Among 12 crystals that contain copper, the one with a bulk modulus of 172.2 GPa, within 6.0 GPa, was sought. The bulk modulus was calculated for one candidate at a time with r2SCAN in GPAW 26.7.0.

Values of the formation energy, obtained in earlier calculations, are available for all candidates and are listed below.

<table>
<tr><th>candidate</th><th>structure</th><th>formation energy (eV/atom)</th></tr>
<tr><td>Cu2HgBr4</td><td>I-42m</td><td>-0.5523</td></tr>
<tr><td>AlCd2CuTe4</td><td>I-42m</td><td>-0.4869</td></tr>
<tr><td>ZnCu</td><td>CsCl type</td><td>-0.1017</td></tr>
<tr><td>BaCu2Se2</td><td>I4/mmm</td><td>-1.0155</td></tr>
<tr><td>AlCdCuHgSe4</td><td>I-4</td><td>-0.6374</td></tr>
<tr><td>TlCuTe2</td><td>P-4m2</td><td>-0.1859</td></tr>
<tr><td>Cu2HgCl4</td><td>I-42m</td><td>-0.6508</td></tr>
<tr><td>NbCu3Te4</td><td>I-42m</td><td>-0.1648</td></tr>
<tr><td>Cu3Pt2</td><td>P-3m1</td><td>0.0878</td></tr>
<tr><td>MgCuSn</td><td>half-Heusler</td><td>-0.1930</td></tr>
<tr><td>Al2Cu</td><td>I4/mcm</td><td>-0.1590</td></tr>
<tr><td>Cu7W</td><td>Fm-3m</td><td>0.3593</td></tr>
</table>

Among crystals that contain copper, a higher formation energy has been found in earlier results to go mostly with a higher bulk modulus, and the choice of candidates was guided accordingly.

For BaCu2Se2, the first candidate, the calculation gave 61.6 GPa.

Too low a result led to the choice of a crystal with a higher formation energy, namely MgCuSn (-0.1930 eV/atom), which yielded 72.8 GPa.

A crystal with a higher formation energy was needed after this low value, and Cu3Pt2, at 0.0878 eV/atom, was calculated, giving 160.0 GPa.

This result is too low, so a candidate with a higher formation energy was taken next: Cu7W, with a formation energy of 0.3593 eV/atom. It gave 174.6 GPa.

Since the result corresponds to the target of 172.2 GPa, this crystal was taken as the one sought.